For Pt2Si (I4/mmm), we look for the strain along [110] under uniaxial stress at which the transverse strain equals -0.3 % within 0.1 %. Each run uses rMS-RPBEl in VASP 6.6.1. Our calculations admit no settings other than -2, -1, +1 and +2 %.

The first run, at +2 %, gives -0.6 %. The value so far is too low. Since a crystal that is stretched in one direction usually shrinks across it, the next run moves to -1 %, which gives 0.3 %. A straight line through the last two runs reaches the target at about +1.0 %. The nearest available setting is +1 %, and it gives -0.3 %. This lies within the tolerance, and the search ends after three runs.